Finding the share of Cd replaced by Mg that gives CdHgS2 (R3m) a chosen band gap

The share of Cd replaced by Mg is adjusted until the band gap of CdHgS2 (R3m) lies within 0.04 eV of 0.88 eV. Each run uses r2SCAN as implemented in the unnamed plane-wave code. Runs could be carried out at 0, 33.3, 66.7 and 100 % and at no other setting.

The initial setting is 0 %. It gives 0.51 eV. The first run was made at an extreme setting. Its result was too low. This left only the settings on one side as candidates. The next choice was 66.7 %, which gave 0.96 eV. Since the results at 0 % and 66.7 % bracket the target, 33.3 % is chosen next. It yields 0.76 eV. The settings 33.3 % and 66.7 % are adjacent in the available range. The target, 0.88 eV, falls between their results. Neither result is within the tolerance, so no setting meets the target. The nearest result comes from 66.7 % and is 0.96 eV. Linear interpolation between the two places the target at about 53 %.